Ti2Al3C4 (P6_3/mmc): reaching a target volume per atom by varying the biaxial strain in the (11-20) plane

Here I looked for the biaxial strain in the (11-20) plane that gives Ti2Al3C4 (P6_3/mmc) a volume per atom of 10.80 Å³, allowing a deviation of 0.01 Å³. All runs used PBE in VASP. Keep in mind that we can only run the calculations at -0.5, 0, +0.5 and +1 %, so the answer has to be one of those settings.

I started at +0.5 %, which gives 10.95 Å³. The current result is too high, and stretching a crystal usually gives it more volume. Putting those two together, the next setting to try was 0 %. It gave 10.87 Å³. If the value changed linearly, the target would be reached near -0.44 %. So the next run is at -0.5 %, the nearest setting available, giving 10.80 Å³. This is close enough to the target of 10.80 Å³, and the search ends after three runs.

Below are all the runs described above, listed in the order I made them.

```
strain (%),volume per atom (Å³)
0.5,10.95
0,10.87
-0.5,10.80
```